This section follows a search for the biaxial strain in the (100) plane that gives TiSi (Cmmm) a maximum zone-centre phonon frequency without LO shift of 375.2 cm⁻¹, within 2.0 cm⁻¹, the maximum zone-centre phonon frequency without LO shift being calculated with PBEsol in VASP. The calculations, however, can be carried out only at the settings -2.4, -1.2, 0, +1.2 and +2.4 %, and the answer must therefore be sought among these values.

Starting at 0 %, one obtains 364.9 cm⁻¹. Being too low, this calls for a change of setting, but its direction cannot be told from one run. A second run at +2.4 % gives 342.8 cm⁻¹. The last two runs, joined by a straight line, suggest that the target is reached at about -1.1 %. We therefore take -1.2 %, the nearest setting, and obtain 375.3 cm⁻¹. The result falls within the tolerance of the target, and the search is complete after three runs.